## The thickness of a hydrogen-capped film with (10-10) faces at which SiC (wurtzite) reaches a target minimum direct gap

The aim is to find the thickness of a hydrogen-capped film with (10-10) faces at which the minimum direct gap of SiC (wurtzite) reaches 2.829 eV, to within 0.030 eV. This is determined from calculations with PBEsol in GPAW. Results can only be obtained for 5.3, 8, 10.7 and 13.3 Å.

A first run at 10.7 Å yields 2.907 eV.

This is too high, and a single run does not show which way to move, so a second run is made at 13.3 Å. It gives 2.827 eV. This lies within the tolerance, so the search ends here.